Target minimum direct gap: a search over crystals that contain beryllium

Which of 12 crystals that contain beryllium has a minimum direct gap of 3.441 eV, within 0.200 eV? We compute the minimum direct gap one candidate at a time with PBEsol in Quantum ESPRESSO 7.5.

From earlier calculations, the candidates have the following volumes per atom:

```
candidate   structure  volume per atom (Å³)
Be2TeSe         P-4m2                19.397
BeCl2          P3_121                20.498
SrBe2N2        I4/mcm                11.635
K4BeP2           R-3m                30.965
BeCd3Se2S2       P3m1                23.616
Zn6BeHgS8        P3m1                19.235
KBe2BO3F2         R32                11.756
ZnBe3Te4          R3m                23.509
BeO         rock salt                 5.894
BeS         NiAs type                12.047
Be5SeS4         I-4m2                14.688
Be3CdO4            Pm                 9.454
```

For crystals that contain beryllium, earlier results mostly pair a larger volume per atom with a smaller minimum direct gap, and this guides the search. For KBe2BO3F2, the first candidate, the result is 6.232 eV. Too high. Next is Be2TeSe, with the larger volume per atom of 19.397 Å³, giving 1.677 eV. A linear estimate from the last two results points to a volume per atom near 16.438 Å³, so we take Be5SeS4 (14.688 Å³), the nearest remaining, and get 2.796 eV. A straight line through the last two results puts the target at a volume per atom of about 11.974 Å³. Closest among those left is BeS (12.047 Å³), which gives 3.411 eV. This lies close enough to the target of 3.441 eV, which makes this crystal the answer.